This section searches 14 crystals that contain silicon for one with a formation energy of −2.61 eV/atom to within 0.10 eV/atom, calculating the formation energy of each candidate in turn with HSE06 in the unnamed code.

Values of the mean nearest-neighbour distance from earlier calculations are given for each candidate in the table below.

| candidate | structure | mean nearest-neighbour distance (Å) |
|---|---|---|
| Si3GeC4 | Cm | 1.8899 |
| HfNi2Si2 | I4/mmm | 2.3693 |
| BaSiO3 | cubic perovskite | 2.0436 |
| Si3Ge3N8 | Cc | 1.7537 |
| HfSiO4 | F-43m | 1.6702 |
| TiSiO4 | F-43m | 1.6460 |
| SiGeO4 | F-43m | 1.6207 |
| ZrNi2Si2 | I4/mmm | 2.3751 |
| SnSiO4 | F-43m | 1.6557 |
| CoSi2 | fluorite | 2.2934 |
| SiSnP2 | I-42d | 2.4005 |
| NbNi2Si2 | I4/mmm | 2.3339 |
| SrSiO3 | cubic perovskite | 1.9756 |
| TaNi2Si2 | I4/mmm | 2.3313 |

In earlier results for crystals that contain silicon, mean nearest-neighbour distance and formation energy mostly rise together, with a larger mean nearest-neighbour distance corresponding to a higher formation energy. Candidates are chosen accordingly.

Run 1: HfNi2Si2, formation energy −0.81 eV/atom. Too high. Moving to a smaller mean nearest-neighbour distance, SrSiO3 (1.9756 Å) is calculated next and gives −2.82 eV/atom. The straight line through the two latest results reaches the target near a mean nearest-neighbour distance of 2.0167 Å. The nearest candidate left is BaSiO3, at 2.0436 Å, which gives −2.56 eV/atom. This meets the target within the tolerance, and the search among the crystals ends here.